### How the biaxial strain in the (001) plane was adjusted to set the minimum direct gap of GeO2 (rutile)

We searched for the biaxial strain in the (001) plane at which GeO2 (rutile) had a minimum direct gap of 2.40 eV, allowing a deviation of 0.03 eV. All runs used SCAN in VASP 6.6.1. We restricted ourselves to -3.6, -2.4, -1.2 and 0 %, because no calculations could be carried out at any other setting.

As a starting point we chose 0 %. The result was 2.18 eV.

We had started at one end of the range, and the result there was already too low. Because no setting lay further out on that side, the search could only continue in the other direction. The next run used -2.4 % and returned 2.49 eV.

The last two runs defined a straight line, which met the target at about -1.7 %. We chose -1.2 % as the nearest setting, and it gave 2.32 eV.

Neither -2.4 % nor -1.2 % gave a result within the tolerance, although the target of 2.40 eV fell between them, and no setting lay between these two. The best we could do was -1.2 %, at 2.32 eV. Drawing a straight line between the two results, we estimated that the target would be reached at about -1.8 %.